**Finding a match for a specified effective hole mass among crystals of space group Amm2**

The goal was to identify which of 9 crystals of space group Amm2 has an effective hole mass of 0.334 mₑ to within 0.050 mₑ. For this purpose, the effective hole mass was calculated with PBEsol in VASP, one candidate after another. The following table gives, for each candidate, the minimum direct gap known from earlier calculations.

```
candidate     minimum direct gap (eV)
Be3CdSeS3                       1.676
Zn7CdO8                         0.375
Li8GeSnO8                       3.207
SrTi3Pb2O9                      2.307
TiSnPb2O6                       2.203
VPb2AsO6                        1.407
Ba3SrZr2O8                      3.132
Cs2CdSnBr5Cl                    1.527
ScTaPb2O6                       2.735
```

Among crystals of space group Amm2, earlier results indicate that a larger minimum direct gap is mostly accompanied by a larger effective hole mass. This relation was used to select the next candidate.

The first candidate, Ba3SrZr2O8, gives an effective hole mass of 1.719 mₑ.

The value exceeds the target, and we therefore selected Zn7CdO8, whose minimum direct gap of 0.375 eV is smaller. Its calculation gives 0.248 mₑ.

This is below the target, so we turned to a crystal with a larger minimum direct gap, namely VPb2AsO6 (1.407 eV), which gives 0.557 mₑ.

With the aim of reaching 0.334 mₑ, the search was guided by a rule that, together with the values computed so far, narrows the minimum direct gap of the wanted crystal to between 0.375 eV and 1.407 eV. Since no candidate left untried has a minimum direct gap in this window, the search stops at this point. In three runs, the nearest value was 0.248 mₑ, found for Zn7CdO8.